### Ti2O (CdI2 type): biaxial strain in the (0001) plane required for a target mean nearest-neighbour distance

Search over the biaxial strain in the (0001) plane for Ti2O (CdI2 type), target mean nearest-neighbour distance 2.099 Å, tolerance 0.001 Å. Method PET-OMAD-S, program UPET 0.3.1. Available settings for the runs: -4.5, -3, -1.5 and 0 %. No other values can be run.

At −1.5 % the first run gives 2.103 Å.

Current value: too high. Since stretching a crystal usually moves its atoms apart, the next setting is −3 %. Result: 2.099 Å. That meets the target 2.099 Å within tolerance. Search stopped after two runs.